We're looking through 11 crystals of space group P2_1/c for a band gap of 2.229 eV, with a tolerance of 0.100 eV. The band gap of each candidate is calculated with HSEsol in VASP 6.6.1 as we go. For the structures, we used ones already relaxed with r2SCAN, a separate method from the one used here.

The table gives the mean atomic mass for all the candidates, known beforehand.

\begin{tabular}{lr}
\hline
candidate & mean atomic mass (u) \\
\hline
VTeO4 & 40 \\
LaCuTeS & 91 \\
TiGeO4 & 31 \\
K2TeCl6 & 46 \\
BaSnS2 & 80 \\
ZrGeO4 & 38 \\
CoAs2 & 70 \\
K2TiCl6 & 38 \\
BaPbS2 & 102 \\
IrAs2 & 114 \\
HfGeO4 & 53 \\
\hline
\end{tabular}

Because earlier results for crystals of space group P2_1/c show a higher mean atomic mass mostly paired with a smaller band gap, the mean atomic mass guides which candidate to try.

1. We start with ZrGeO4, whose band gap comes out as 4.217 eV.
2. The result exceeds the target, and the search turns to a higher mean atomic mass. The choice is BaSnS2, at 80 u, which yields 2.313 eV.

That matches 2.229 eV, so the search ends here after two runs.